# Exercise: screening elemental crystals for a chosen longitudinal speed of sound

Among 10 elemental crystals, which one has a longitudinal speed of sound of 8.15 km/s, within 0.20 km/s? I find out with WC calculations in SIESTA 5.4.2, one crystal at a time. For each candidate, the mean nearest-neighbour distance is known from earlier work, and I collect the values in the following table.

| candidate | structure | mean nearest-neighbour distance (Å) |
|---|---|---|
| Fe | bcc | 2.428 |
| Au | fcc | 2.909 |
| Si | P6_3/mmc | 2.361 |
| Ge | diamond | 2.481 |
| Sn | diamond | 2.845 |
| Ti | fcc | 2.871 |
| Si | diamond | 2.366 |
| Pd | P6_3/mmc | 2.741 |
| Co | fcc | 2.456 |
| Fe | hcp | 2.385 |

To pick candidates, I rely on what earlier results show for elemental crystals: those with a larger mean nearest-neighbour distance mostly have a lower longitudinal speed of sound. For Ge, the first candidate, I get a longitudinal speed of sound of 5.03 km/s. The result is below the target. I therefore choose Si (P6_3/mmc), with a smaller mean nearest-neighbour distance of 2.361 Å, and get 8.62 km/s. A straight line through the last two results puts the target at a mean nearest-neighbour distance of about 2.377 Å. Of the candidates left, Fe (hcp) comes nearest (2.385 Å), and it gives 8.03 km/s. This is the crystal I was after, which ends the search.